### Finding the biaxial strain in the (0001) plane that gives LiHF2 (R-3m) a chosen mean nearest-neighbour distance

This search asks which biaxial strain in the (0001) plane gives LiHF2 (R-3m) a mean nearest-neighbour distance of 1.370 Å, with a tolerance of 0.001 Å. The answer comes from a series of calculations with revPBE+D3(BJ) in CP2K. Only -2, -1, 0, +1 and +2 % are available as settings for the runs, and any answer must be chosen from among them.

A first run at 0 % gives us 1.373 Å. Since the result so far is too high and since stretching a crystal usually moves its atoms apart, the sensible next step is -2 %. Running it gives 1.367 Å. Using a straight line through the last two points, we estimate that the target lies at about -1.0 %. The run at -1 %, the nearest available setting, yields 1.370 Å. That result is close enough to the target, 1.370 Å, and the search ends after three runs.

The following table sums up each run discussed so far, starting with the earliest.

```
strain (%)	mean nearest-neighbour distance (Å)
0	1.373
-2	1.367
-1	1.370
```